The goal is the biaxial strain in the (001) plane that brings the maximum atomic spin moment of VFeP2S6 (C2) to 2.939 μB, within 0.005 μB. We calculate with LDA in SIESTA 5.4.2. All structures use geometries that rVV10 relaxed beforehand. A run is possible at -1, 0, +1 and +2 %, and at no setting in between or beyond.

The search begins at +2 %, which gives 3.011 μB. A value that is too high at the outermost setting leaves only one direction open. The search therefore tries 0 % next and obtains 2.942 μB. The result is close enough to the target, and no further run is needed.